The question was which of these 10 crystals that contain indium has a Fermi velocity of 7.785 ×10⁵ m/s, give or take 0.200 ×10⁵ m/s. I ran the candidates one by one with rev-vdW-DF2 in CP2K. These are the known mean atomic masses of the candidates:

```
candidate,structure,mean atomic mass (u)
ScInPd2,Heusler,93.2
InCuAg2,P3m1,98.5
In2PN,R-3m,68.7
InSn,CsCl type,116.8
In2Ag,I4/mmm,112.5
Li2InIr,F-43m,80.2
InP,rock salt,72.9
LiIn2Rh,Heusler,84.9
ZnIn2Ag,Heusler,100.7
Li2InAg,F-43m,59.1
```

Earlier results for crystals that contain indium show that those with a higher mean atomic mass mostly have a higher Fermi velocity. I used that to pick the next candidate. The first candidate was InP. Its Fermi velocity came out at 7.223 ×10⁵ m/s. The value was too low, so the next candidate needed a higher mean atomic mass. Li2InIr has 80.2 u. Its result was 7.721 ×10⁵ m/s. That matches 7.785 ×10⁵ m/s within the tolerance. This is the one. It took two runs.